I looked for the share of B replaced by Al at which the mean nearest-neighbour distance of B2AsP (P-4m2) hits 2.2782 Å (tolerance 0.0400 Å), using HISS in the unnamed plane-wave code. Runs are only available at 0, 25, 75 and 100 %.

A first run at 0 % gives 1.9887 Å. The value from the first run, at the edge of the available settings, is too low. That leaves one direction only, and 25 % gives 2.0541 Å. Correct direction, too small a step. Next run at 75 %: 2.1727 Å. Right direction, but not far enough, so next is 100 %: 2.3933 Å. No setting reaches 2.2782 Å within the tolerance. 75 % and 100 % are neighbours and bracket it, but both miss. The closest is 75 % with 2.1727 Å, and a straight line between the two results crosses 2.2782 Å at about 87 %.